We search for the pressure that sets the density of KAlMo2O8 (P-3m1) to 3.59 g/cm³ within 0.02 g/cm³. Each run uses optB88-vdW in SIESTA. Calculations are available only at 0, 1.5, 3, 4.5 and 6 GPa.

We start at 0 GPa. This gives 3.40 g/cm³. The result to date is too low. The next step follows from the fact that pressure raises the density. Setting 3 GPa gives 3.60 g/cm³. This agrees with the target within the tolerance, and the search ends.